## Progress on finding the share of Mg replaced by Ca that gives MgCl2 (CdI2 type) the wanted Poisson's ratio

We have been determining, by calculation with PBE+D3(BJ) in the unnamed plane-wave code, which share of Mg replaced by Ca gives MgCl2 (CdI2 type) a Poisson's ratio of 0.2682 to within 0.0005. Our runs are restricted to 0, 25, 50, 75 and 100 %, which means any answer must come from among these points.

The search opened with a run at 50 %, which gave 0.2644.

As the value fell short of the target and one point could not show the way, we added a run at 100 %, which returned 0.2679. This lies within the tolerance, so the search ended here after two runs.